Setting share of Sb replaced by P to reach a given mean nearest-neighbour distance in YSb (rock salt)

The share of Sb replaced by P giving YSb (rock salt) a mean nearest-neighbour distance of 2.97 Å (within 0.03 Å) is sought. Each run uses PBEsol in VASP. Runs are available only at 0, 33.3, 66.7 and 100 %.

The first calculation, at 100 %, gives 2.80 Å. Result of the first run is below the target. That run already sat at the limit of the range, so the search can only move one way. 33.3 % gives 2.91 Å.

The last step helped but did not reach the target, so 0 % is next. It gives 3.06 Å. Search ends without a match. The target, 2.97 Å, falls between the results for the adjacent settings 0 % and 33.3 %, and both miss the tolerance. 33.3 % comes closest with 2.91 Å. A straight line between them crosses the target near 20 %.